Using VASP 6.6.1 with r2SCAN, we search for the biaxial strain in the (100) plane that gives SiGeSn2 (Pmm2) a volume per atom of 27.9 Å³, accepting any result within 0.1 Å³ of this value. Only the settings -0.75, 0, +0.75 and +1.5 % are admissible in the runs, which means that the search proceeds over these values alone.

Starting at −0.75 %, we obtain 27.5 Å³. As the current result is too low and stretching a crystal usually gives it more volume, the search continues on the side this indicates, with +0.75 %. That run gives 28.2 Å³. Drawing a straight line through the two most recent results, we estimate that the target is reached near +0.11 %. We therefore run at 0 %, the closest available setting, and obtain 27.9 Å³. With this value inside the tolerance, the search is complete after three runs.